The goal was to find, among 11 crystals that contain phosphorus, a crystal with a density of 4.378 g/cm³, give or take 0.200 g/cm³. Candidates were calculated one by one with r2SCAN+D3(BJ) in VASP. The known mean atomic mass of the candidates is shown in the following table.

```
candidate      structure  mean atomic mass (u)
WMoP2I2           Pmc2_1                 99.26
GePBr             P6_3mc                 61.17
Al3PN2              Amm2                 23.32
Al4Sb3As3P4          R3m                 58.70
AlInB6P4N4            Pm                 24.16
AlB3P2N2          P2_1/m                 18.67
MoPI              P6_3mc                 84.61
Y2Bi2PCl            P3m1                110.37
BP           zinc blende                 20.89
InBP2              P-4m2                 46.89
Pd3P2S8            P-3m1                 49.05
```

This rule held for crystals that contain phosphorus in earlier results: those with a higher mean atomic mass mostly had a higher density. It shaped the order of the search.

The first candidate was Al3PN2, with a density of 2.148 g/cm³. The value was too low, pointing to a higher mean atomic mass. The next candidate, GePBr with 61.17 u, gave 4.375 g/cm³. That was close enough to 4.378 g/cm³, so this crystal was the one the search had been looking for. It took two runs.